Searching crystals that contain aluminium for a target minimum direct gap

r2SCAN calculations in VASP, one candidate at a time, are used to find which of 11 crystals that contain aluminium has a minimum direct gap of 3.5 eV to within 0.1 eV. The table lists the formation energy of each candidate, taken from earlier calculations.

```
candidate     structure  formation energy (eV/atom)
YAl2InN4           P2/m                      -1.051
Al2Ga2Sb3As         R3m                      -0.295
Al2GaInSbP3          P1                      -0.452
Al4As3P           P-43m                      -0.657
AlGa3O6              R3                      -2.411
Sc3Al3Ga2As8       Cmm2                      -0.710
AlGaIn2As4        P-42m                      -0.449
AlGaIn3P5           R3m                      -0.442
AlGa2SbAs2           Cm                      -0.405
Al4GaAs3P2        I-4m2                      -0.624
Y2ScAlO6          P-6m2                      -3.729
```

In earlier results for crystals that contain aluminium, formation energy and minimum direct gap mostly move in opposite directions: a higher formation energy goes with a smaller minimum direct gap. The next candidate is chosen on that basis.

The first candidate is AlGaIn2As4. Its minimum direct gap comes out as 0.7 eV.

The result is too low. Moving to a lower formation energy, Y2ScAlO6 at -3.729 eV/atom gives 3.6 eV.

This crystal matches the target within the tolerance, which ends the search after two runs.